At what biaxial strain in the (0001) plane does the density of states near the Fermi level of NbMoCN (P3m1) come to 0.40 states/eV per atom, within 0.01 states/eV per atom? Calculations with WC in FLEUR will settle this. The geometry of each crystal comes from an earlier relaxation with PBE. The calculations are limited to a fixed set of settings, namely -2.4, -1.2, 0, +1.2 and +2.4 %, and no values in between are available.

Starting at 0 %, we find 0.31 states/eV per atom.

The value is below the target. With a single point the direction is not yet known, so a second run follows at +1.2 %. It gives 0.36 states/eV per atom.

From a linear estimate based on the last two runs, the target should lie near +2.2 %. The run at +2.4 %, as close as the settings allow, gives 0.41 states/eV per atom.

The result is close enough to the target of 0.40 states/eV per atom, and no further runs are needed.